**Adjusting share of Ag replaced by K to reach a chosen band gap in AgBr (rock salt)**

For AgBr (rock salt), I searched for the share of Ag replaced by K that brings the band gap to 1.35 eV ± 0.20 eV. All runs used PBEsol in VASP 6.6.1. Calculations can be carried out at 0, 25, 50, 75 and 100 % and at no other setting.

Starting point: 100 %, result 4.33 eV. Because the first result was too high at the extreme setting, only one side of the range is left to search. I took 50 % next and obtained 0.92 eV. Since 50 % and 100 % bracket the target, I tried 75 %, between them, and got 1.34 eV. The result lies within the tolerance of the target, so no further runs are needed.